Selection of a crystal by band gap from crystals that contain arsenic

The target was a band gap of 1.966 eV, within 0.080 eV, among 14 crystals that contain arsenic. Each candidate was calculated separately with HSEsol in VASP. Structural relaxation had been carried out earlier with a different method, PBE.

Each candidate was listed with its mean atomic mass, which was known beforehand.

```
candidate      structure  mean atomic mass (u)
B2AsN              P-4m2                  27.6
GaInAsN             Pmm2                  68.4
AlGa3InAs5          Imm2                  72.6
AlInSbAs            Pmm2                  84.6
GaAlAs2              R3m                  61.6
AlGa2In3As4P2       C222                  72.7
Al2Ga2SbAs3         Cmm2                  67.5
Al4AsP3              R3m                  34.5
Au2BiAsO8             C2                  67.2
Sc2AsPO8           I-4m2                  27.0
Al2InAs3            Imm2                  65.6
Al4As3P             Amm2                  45.5
AlInAsP             Pmm2                  61.9
LiCrAsI             P3m1                  65.2
```

Earlier results for crystals that contain arsenic had shown that those with a higher mean atomic mass mostly had a smaller band gap. This guided the choice of candidates.

The search started with GaInAsN, for which the result was 0.000 eV. Since the value was below the target, the search moved to a lower mean atomic mass with Al4As3P, at 45.5 u, which gave 1.966 eV. This was the crystal that had been looked for, and the search ended.